We look for the strain along [100] under uniaxial stress that brings the volume per atom of MgZn3O4 (Pmm2) to 11.71 Å³, allowing a deviation of 0.01 Å³. Each run uses rigid-ion Morse in LAMMPS 22 Jul 2025. Keep in mind that the crystal can be computed at -1.6, -0.8, 0, +0.8 and +1.6 % only.

We start at 0 %. The result is 11.77 Å³. It is known that stretching a crystal usually gives it more volume. Since the value so far is too high, this points the search toward -1.6 %, and that setting gives 11.72 Å³. That result is close enough to 11.71 Å³, and the search stops after two runs.